**Selecting from sheets that contain hafnium by ionisation energy**

Among 11 sheets that contain hafnium, which has an ionisation energy of 5.92 eV, within 0.03 eV? We calculate the ionisation energy for one candidate after another with PBEsol in VASP 6.6.1.

The mean nearest-neighbour distance of each candidate is known from earlier calculations and is listed below.

| candidate | mean nearest-neighbour distance (Å) |
|---|---|
| Hf2SnSe3S3 | 2.574 |
| Hf2SnSe6 | 2.637 |
| Hf2SnO6 | 2.079 |
| Hf2SnS6 | 2.508 |
| ZrHf2TiS8 | 2.471 |
| HfMoSnS6 | 2.449 |
| ZrHfSn2S8 | 2.538 |
| HfSnSeS3 | 2.564 |
| ZrHfSnSe5S | 2.608 |
| Hf4TiSnS12 | 2.492 |
| ZrHf3Se8 | 2.656 |

Earlier results for sheets that contain hafnium show that those with a larger mean nearest-neighbour distance mostly have a lower ionisation energy. This guides the choice of the next candidate.

We begin with ZrHfSn2S8 and obtain 6.50 eV. The result exceeds the target. We therefore choose ZrHf3Se8, whose mean nearest-neighbour distance is larger (2.656 Å), and obtain 5.48 eV. Drawing a straight line through the last two points gives a target mean nearest-neighbour distance of about 2.605 Å. The candidate closest to this is ZrHfSnSe5S, with 2.608 Å. It yields 5.81 eV. A linear estimate based on the last two runs points to a mean nearest-neighbour distance of about 2.592 Å. Hf2SnSe3S3, at 2.574 Å, is the nearest remaining choice and gives 5.90 eV. The condition is satisfied, and the search is complete after four runs.